# Tuning the biaxial strain in its plane to reach a chosen mean nearest-neighbour distance for SnSe2 (single layer)

We wanted to find the biaxial strain in its plane at which the mean nearest-neighbour distance of SnSe2 (single layer) came to 2.6983 Å, within 0.0020 Å, and answered this with LDA calculations in GPAW 26.7.0. Only -1.2, 0, +1.2 and +2.4 % were open to calculation, so the answer had to be chosen from among these values.

Starting at 0 %, we found 2.6852 Å. The result so far was too low. Since stretching a crystal usually moves its atoms apart, the next run used +1.2 %, which gave 2.6974 Å. The value was within the tolerance of the target, which ended the search.